Picking out one of the crystals of space group R3m by its minimum direct gap

Target: a minimum direct gap of 0.566 eV, within 0.050 eV, among 11 crystals of space group R3m. Each candidate is calculated separately with optB88-vdW in CP2K 2026.2. From earlier calculations, the formation energy of each candidate is already known:

<table>
<tr><th>candidate</th><th>formation energy (eV/atom)</th></tr>
<tr><td>ZnPbS2</td><td>-0.6623</td></tr>
<tr><td>ZnBiAsSe</td><td>-0.2494</td></tr>
<tr><td>ScInAsCl</td><td>-1.0419</td></tr>
<tr><td>Cd3PbS4</td><td>-0.7072</td></tr>
<tr><td>WTeS</td><td>-0.4705</td></tr>
<tr><td>BiSbTeSe2</td><td>-0.2442</td></tr>
<tr><td>SnBiSbTe4</td><td>-0.2260</td></tr>
<tr><td>Al2SbAs</td><td>-0.4216</td></tr>
<tr><td>GeSnBi2Te5</td><td>-0.2122</td></tr>
<tr><td>GeSnSb2Te5</td><td>-0.1459</td></tr>
<tr><td>WSe2</td><td>-0.5386</td></tr>
</table>

Among crystals of space group R3m, a higher formation energy has mostly gone with a smaller minimum direct gap in earlier results, so the search uses that as a guide.

Candidate 1 is WSe2, with a minimum direct gap of 1.525 eV.

That's too high, so next is a crystal with a higher formation energy: GeSnSb2Te5, at -0.1459 eV/atom. It gives 0.310 eV.

The last two results, joined by a straight line, point to a formation energy of about -0.2286 eV/atom. Among the candidates left, SnBiSbTe4 is nearest, with -0.2260 eV/atom, and gives 0.353 eV.

That's too low, so next is a crystal with a lower formation energy: ZnBiAsSe, at -0.2494 eV/atom. It gives 0.582 eV.

So this crystal is the one, and no further candidates need checking.